## Crystals that contain aluminium screened for a target minimum direct gap

Calculations with revPBE+D3(BJ) in VASP are used to identify which of 8 crystals that contain aluminium has a minimum direct gap of 2.5 eV, to within 0.1 eV. They are done one candidate at a time. The following table gives the known mean atomic mass of every candidate.

```
candidate    structure  mean atomic mass (u)
Al2Ga3InAs6       P3m1                    69
Al2SbAs            R3m                    63
AlP           wurtzite                    29
NaAlSeS            R3m                    40
Al2Ga3InP6        P3m1                    47
Al3Sb2As          Imm2                    67
Al2TeSe            R3m                    65
AlInSbP           Pmm2                    74
```

The choice is guided by earlier results for crystals that contain aluminium, which show that those with a higher mean atomic mass mostly have a smaller minimum direct gap.

We begin with Al2SbAs, which gives 0.6 eV. The result falls short of the target. The next candidate therefore has a lower mean atomic mass: AlP (29 u), which gives 2.6 eV. This agrees with the target of 2.5 eV within the tolerance, which identifies the crystal sought after two runs.